The question for Si (I4/mmm) is which share of Si replaced by Sn puts its bulk modulus at 78.58 GPa, allowing 2.00 GPa either way. We find out with MACE-MPA-0 calculations in MACE. Only the settings 0, 25, 50, 75 and 100 % were available for the calculations.

Our first run is at 50 %, and it comes out at 55.79 GPa. Since the value is too low and one run leaves the direction open, we add a run at 25 %, giving 58.78 GPa. That moved in the right direction, though not far enough. The next run is further on, at 0 %, with 78.70 GPa. The result is within the tolerance, so the search is complete after three runs in total. From interpolation between the runs, exactly 78.58 GPa corresponds to roughly 0.2 %.